## Looking for the right bulk modulus among crystals that contain tungsten

Here we have 12 crystals that contain tungsten, and we want the one whose bulk modulus is 105.28 GPa, within 3.00 GPa. We'll compute bulk modulus candidate by candidate with rev-vdW-DF2 in VASP.

The table below collects the formation energy of the candidates, as found in earlier calculations.

```
candidate,structure,formation energy (eV/atom)
W3SeS5,Cm,-0.8974
WTeS,P6_3mc,-0.4503
WS2,Pa-3,-0.3117
WS2,R3m,-0.9682
NbWTe4,P-6m2,-0.2365
W3MoTe3Se5,P3m1,-0.3784
WMoTeS3,Pm,-0.7636
WS2,P6_3/mmc,-0.9689
WSeS,Cm,-0.7596
ReWTe4,P-6m2,0.0902
CrWSe4,P-6m2,-0.5122
W3Se5S,Cm,-0.6178
```

So to pick the next candidate, we lean on what earlier results show for crystals that contain tungsten: those with a higher formation energy mostly have a lower bulk modulus. We start with WS2 (Pa-3), and its bulk modulus comes out at 154.08 GPa. Since the result is above the target, we pick ReWTe4 with its higher formation energy of 0.0902 eV/atom. That gives 33.10 GPa. From a straight line through the last two results, the target sits at about -0.1496 eV/atom in formation energy. Nearest of the remaining candidates is NbWTe4 (-0.2365 eV/atom), which gives 39.95 GPa. So here's where we ended up after three runs. Going by the results and the rule we searched with, the crystal we want should have a formation energy between -0.3117 eV/atom and -0.2365 eV/atom. None of the candidates we haven't tried falls in that window, though. The closest we got was WS2 (Pa-3), at 154.08 GPa.